# Effect of biaxial strain in the (110) plane on the mean nearest-neighbour distance of AlAgSe2 (I-42d), with a target value in view

The aim is to find the biaxial strain in the (110) plane at which AlAgSe2 (I-42d) has a mean nearest-neighbour distance of 2.471 Å, to within 0.002 Å. I use PET-MAD-S 1.6 in UPET 0.3.1. Runs are available at -3, -1.5, 0, +1.5 and +3 % and at no other settings.

My first run is at 0 %. It gives 2.464 Å.

Result so far: too low. It is known that stretching a crystal usually moves its atoms apart, which points to +3 %. That run gives 2.478 Å.

A linear estimate from the two latest runs gives about +1.5 %. The closest setting I can use is +1.5 %. It gives 2.471 Å.

It matches the target of 2.471 Å within the tolerance. Search complete.